A mean nearest-neighbour distance of 2.1561 Å, within 0.0004 Å, is targeted for Ba2NbRuO6 (P4/mmm) by varying the strain along [110] under uniaxial stress. All runs were made in VASP with PBEsol. Apart from 0, +1, +2 and +3 %, no settings are accessible to the runs.

Starting at +1 %, the result is 2.1509 Å. The value so far is too low. Since stretching a crystal usually moves its atoms apart, the next run uses +2 %, which gives 2.1540 Å.

The linear estimate based on the last two points is about +2.7 %. Since +3 % is the nearest setting that can be used, it was run next and yields 2.1563 Å. The result is close enough to the target of 2.1561 Å, and three runs were needed in total.